Among 10 crystals of space group R-3m, we look for an entropy at 298 K of 50.44 J/(K·mol of atoms) within 1.00 J/(K·mol of atoms), running PET-OMAD-S calculations in UPET for one candidate at a time.

The candidates and their volumes per atom, known from earlier calculations, appear in the table.

| candidate | volume per atom (Å³) |
|---|---|
| Ir | 14.0 |
| CaGe2 | 23.4 |
| Ni3Pb2Se2 | 18.2 |
| TaAl2B6 | 8.7 |
| NaInO2 | 12.5 |
| NaLaS2 | 25.0 |
| NaInS2 | 20.8 |
| AgInTe2 | 26.1 |
| ScTi2B6 | 8.8 |
| RbLaSe2 | 33.2 |

For crystals of space group R-3m, earlier results show that the entropy at 298 K mostly rises with the volume per atom, with a larger volume per atom giving a higher entropy at 298 K. This steers the search.

First we calculate NaInO2 and obtain 22.32 J/(K·mol of atoms).

The last value lies below the target, so the next candidate needs a larger volume per atom. We choose AgInTe2 (26.1 Å³), which gives 50.26 J/(K·mol of atoms).

This crystal is the one the search looks for, so it ends here.